# Finding the pressure at which Ni3N (P6_322) has the desired volume per atom

This search concerns Ni3N (P6_322): which pressure brings its volume per atom to 9.20 Å³, within 0.02 Å³? Each run is a calculation with PBEsol in the unnamed code. Only the settings -2, -1, 0, 0.3, 0.7, 1.5, 3, 5, 7.5 and 10 GPa are available for runs.

At 0 GPa, the first calculation yields 9.49 Å³. It is known that pressure lowers the volume per atom. With the current value too high, this points to 5 GPa as the next setting, which gives 9.29 Å³. By a linear estimate from the last two runs, the target lies near 7.25 GPa. The closest available setting, 7.5 GPa, gives 9.20 Å³. The result lies within the tolerance of the target value, so the search is complete after three runs.